The question addressed here was at which biaxial strain in the (0001) plane the maximum atomic spin moment of CaNi4O8 (R-3m) would equal 1.15 μB to within 0.01 μB. It was answered with LDA calculations in CP2K. These calculations were performed on structures previously relaxed with PBE. The grid of settings comprised -3.6, -2.4, -1.2 and 0 % only.

The first run, at -3.6 %, gave 1.07 μB.

A value that was too low came from the first run, which used an extreme setting. The remaining settings all lay on one side, so -2.4 % was taken next, with a result of 1.15 μB. With this result inside the tolerance, the search ended.